I looked for the strain along [1-100] under uniaxial stress that brings the volume per atom of HfPtSe2S2 (P3m1) to 21.768 Å³, within 0.010 Å³, using PBE+D3(BJ) in VASP 6.6.1 and trying one setting after another. Runs are possible only at -1, 0, +1 and +2 %, so that is the set of settings to choose from.

I started at 0 % and got 21.675 Å³. The value so far was too low, and since stretching a crystal usually gives it more volume, the next setting had to lie on the side that corrects this. I chose +1 %, which gave 21.773 Å³. Since this lies within the tolerance, the search was complete after two runs. Exactly 21.768 Å³ would lie at about +0.95 %, going by an interpolation between the runs.